## Target static permittivity within a set of crystals that contain silicon

Which of 12 crystals that contain silicon has a static permittivity of 3.28, within 0.80? We calculate the static permittivity for one candidate at a time, with PBEsol in VASP.

For each candidate, the band gap from earlier calculations is listed below.

\begin{tabular}{lr}
\hline
candidate & band gap (eV) \\
\hline
Si3GeO8 (Cmmm) & 3.85 \\
SiGeSn2O8 (P2/m) & 1.43 \\
SnSiO4 (Cmmm) & 2.11 \\
Mg2TiSiO6 (Cm) & 3.55 \\
SiO2 (Fd-3m) & 5.47 \\
TiSiPb2O6 (Fm-3m) & 1.70 \\
InSiCN (P3m1) & 1.55 \\
ZnSiO3 (Ibam) & 3.45 \\
SiO2 (R32) & 5.63 \\
SiGeSnO6 (P1) & 2.94 \\
Si2SnN4 (P2\_1/m) & 2.19 \\
La2MgSiO6 (R-3) & 4.02 \\
\hline
\end{tabular}

Among crystals that contain silicon, a larger band gap has mostly gone with a lower static permittivity in earlier results, and the choice follows this.

1. The first calculation, for TiSiPb2O6, gives 130.03.
2. Above target. The next candidate, SiO2 (R32), has a larger band gap of 5.63 eV and gives 3.57.

That matches the target of 3.28, so this crystal is the one sought. The search ends after two runs.